The task is to find, among 11 crystals of space group P3m1, one whose minimum optical phonon frequency equals 12 cm⁻¹ within 2 cm⁻¹. Calculations with LDA in CP2K are done one candidate at a time. We begin with known results. Earlier calculations provide the mean nearest-neighbour distance of each candidate, as listed below.

| candidate | mean nearest-neighbour distance (Å) |
|---|---|
| Cd2Hg2SeS3 | 2.532 |
| CuSbPCl | 2.510 |
| InBP2 | 2.111 |
| Zn2TeS | 2.382 |
| AlGe2SbTe5 | 2.869 |
| InBAsP | 2.134 |
| AlGaInAs3 | 2.462 |
| Ga2TeSe | 2.480 |
| Si3Ge5 | 2.372 |
| Mo4Te7Se | 2.678 |
| Ti2SeS3 | 2.403 |

Earlier results for crystals of space group P3m1 show a pattern. Those with a larger mean nearest-neighbour distance mostly have a lower minimum optical phonon frequency. This guides the choice of candidates. The first candidate is Zn2TeS. Its minimum optical phonon frequency comes out as 48 cm⁻¹. The result lies above the target. We therefore turn to a crystal with a larger mean nearest-neighbour distance: AlGe2SbTe5, at 2.869 Å. Its value is 12 cm⁻¹. The search is complete after two runs. This is the crystal sought.